Tuning the volume per atom of Zr2NbO6 (P-3m1) by biaxial strain in the (0001) plane

At which biaxial strain in the (0001) plane does the volume per atom of Zr2NbO6 (P-3m1) reach 11.190 Å³, within 0.020 Å³? PET-OMat-S calculations in UPET 0.3.1 are used to find out. Calculations are available only at 0, +1.2, +2.4 and +3.6 %.

We start at 0 % and obtain 11.012 Å³.
The search moves to +2.4 %, because the value is too low and stretching a crystal usually gives it more volume. The result there is 11.250 Å³.
The results at 0 % and +2.4 % bracket the target. A run at +1.2 %, in between, yields 11.137 Å³.
Neither +1.2 % nor +2.4 % gives a result within the tolerance, although the target of 11.190 Å³ lies between them and no setting exists in between. The best is +1.2 %, with 11.137 Å³. A straight line through both results meets the target at roughly +1.8 %.